Which of 9 crystals of space group P-4m2 has a minimum optical phonon frequency of 61.0 cm⁻¹, within 4.0 cm⁻¹? The minimum optical phonon frequency is calculated with LDA in GPAW, one candidate at a time. For each candidate, the bulk modulus was obtained in earlier calculations. The values are collected here.

```
candidate,bulk modulus (GPa)
CsRbMgSe2,28
MgHgSe2,53
MgHgS2,64
GaAlP2,91
GeSiC2,217
ZnHg3Te4,50
GaAlAs2,76
HgCdSe2,58
Ga3InSb4,53
```

Earlier results for crystals of space group P-4m2 show that those with a higher bulk modulus mostly have a higher minimum optical phonon frequency, and this guides the choice.

Starting with GaAlP2, the result is 117.7 cm⁻¹. With the value above the target, MgHgSe2 is chosen for its lower bulk modulus of 53 GPa. It yields 37.0 cm⁻¹. A straight line through the last two results puts the target at a bulk modulus of about 64 GPa. Among the candidates left, MgHgS2 comes nearest (64 GPa), and it gives 54.6 cm⁻¹. That is too low, so the next candidate should have a higher bulk modulus: GaAlAs2, with 76 GPa. It gives 83.3 cm⁻¹. After four runs, the search stops without a match. The results so far and the rule behind the search say that the wanted crystal should have a bulk modulus between 64 GPa and 76 GPa. None of the untried candidates falls in that range. The closest result was that of MgHgS2, with 54.6 cm⁻¹.